## Search among films that contain antimony for a target minimum direct gap

We searched 10 films that contain antimony for one with a minimum direct gap of 1.342 eV (within 0.040 eV). Candidates were calculated one after another with PBE in the unnamed code. Earlier calculations had given the mean nearest-neighbour distance for every candidate, as shown in the following table.

```
candidate             crystal structure                     film  mean nearest-neighbour distance (Å)
Ga3InSb2As2(11-20)                 P3m1                    4.3 Å                                2.514
GaInSbAs(11-20)                     R3m                    8.8 Å                                2.604
Na6BiSb(11-20)                    P-6m2                   10.9 Å                                3.118
AlGaInBSb4(010)                      Cm                    4.3 Å                                2.455
AlGa2SbP2(010)                        –  12 Å, Sb at the surface                                2.396
Ca2MgZn3Sb4(10-11)                    –  14 Å, Mg at the surface                                2.805
In6SbAs2P3(10-10)                  P31m                    6.5 Å                                2.598
Al3In3Sb2AsP3(10-10)               P31m                    6.3 Å                                2.498
GeSnSb2Te5(010)                      Cm                   12.4 Å                                2.842
Ga5Bi2Sb3(110)                        –  11 Å, Bi at the surface                                2.686
```

Earlier results for films that contain antimony showed that those with a larger mean nearest-neighbour distance mostly have a smaller minimum direct gap. This guided the choice of candidates. First calculated was Na6BiSb(11-20), with a minimum direct gap of 0.283 eV. This was too low, so a crystal with a smaller mean nearest-neighbour distance came next: Ga3InSb2As2(11-20), whose mean nearest-neighbour distance is 2.514 Å. It gave 1.494 eV. From a linear estimate through the last two results, the target lay near a mean nearest-neighbour distance of 2.590 Å. Of the candidates left, In6SbAs2P3(10-10) came closest with 2.598 Å. It gave 1.265 eV. After three runs, the search was stopped. The earlier results and the search rule pointed to a mean nearest-neighbour distance between 2.514 Å and 2.598 Å for a target of 1.342 eV. No untried candidate lay in that interval, and the nearest value found was 1.265 eV, for In6SbAs2P3(10-10).